I want to know at which strain along [001] under uniaxial stress the minimum direct gap of TeSe5 (P1) comes to 0.353 eV, within 0.008 eV. To find out, I run PBEsol calculations in VASP. For this question, I am limited to -3, -2, -1 and 0 %.

My first run is at 0 %. The result is 0.252 eV. At the extreme setting I started from, the result was too low. With just one direction left open, −2 % is next, and it gives 0.350 eV. This result lies within the tolerance of the target value, so no further run is needed.